# Tuning the volume per atom of TaNbN2 (Cm): a search over pressure

The aim is to find the pressure at which the volume per atom of TaNbN2 (Cm) reaches 12.26 Å³, to within 0.03 Å³. This is determined from calculations with PBEsol in VASP 6.6.1. The settings open to calculation are limited to 0, 3, 6 and 12 GPa.

At 0 GPa, the first calculation gives 12.84 Å³. At this stage the result is too high. It is known that pressure lowers the volume per atom, so the search moved to 6 GPa, which gave 12.53 Å³. A linear estimate from the last two runs puts the target at roughly 11.2 GPa. The closest setting available is 12 GPa, and it gives 12.26 Å³. This meets the target within the tolerance, so the search is complete after three runs.